Finding the biaxial strain in the (001) plane that gives Ta3N5 (Cmcm) a chosen band gap

We seek the biaxial strain in the (001) plane at which Ta3N5 (Cmcm) has a band gap of 1.14 eV, to within 0.01 eV, and we use RPBE in SIESTA 5.4.2 to find it. All structures enter these calculations after a prior relaxation with PBEsol. The setting must come from the list -3, -2, -1 and 0 %, as these are the only values at which a run is possible.

The first run, at 0 %, gives 1.20 eV. An extreme setting starts the search, and its result exceeds the target. This leaves candidates on one side only. Among them, −2 % comes next and gives 1.08 eV.

From a linear estimate through the last two points, the target lies at about −1.0 %. At −1 %, the closest available setting, the calculation gives 1.14 eV. This meets the target 1.14 eV within the tolerance and ends the search after three runs.

All runs from the preceding discussion appear in the table below in the order of their execution.

| strain (%) | band gap (eV) |
|---|---|
| 0 | 1.20 |
| −2 | 1.08 |
| −1 | 1.14 |